Question: which biaxial strain in the (100) plane brings the band gap of MgZnCl4 (C2/m) to 4.710 eV, within 0.020 eV? Method: PBEsol+D3 in SIESTA. No setting other than -1.6, -0.8, 0, +0.8 and +1.6 % is open for a run.

First run: 4.666 eV at 0 %. The value lies below the target. A second point is needed. At +1.6 %, the result is 4.442 eV. The last change took the value further from the target. The next setting is -0.8 %, in the other direction. It gives 4.713 eV. This is within the tolerance of the target. The search ends.